**Tuning the density of Ba2TiSnO6 (Pmm2) by biaxial strain in the (010) plane**

This section finds, by PBEsol calculations in GPAW 26.7.0, the biaxial strain in the (010) plane at which the density of Ba2TiSnO6 (Pmm2) comes within 0.01 g/cm³ of 6.60 g/cm³. Calculations are available only at -0.5, 0, +0.5 and +1 %.

Starting at -0.5 %, the value obtained is 6.69 g/cm³. It is known that stretching a crystal usually lowers its density. As the value so far is too high, the search continued with +0.5 %. The result was 6.60 g/cm³. This is within the tolerance of the target, and the search ends.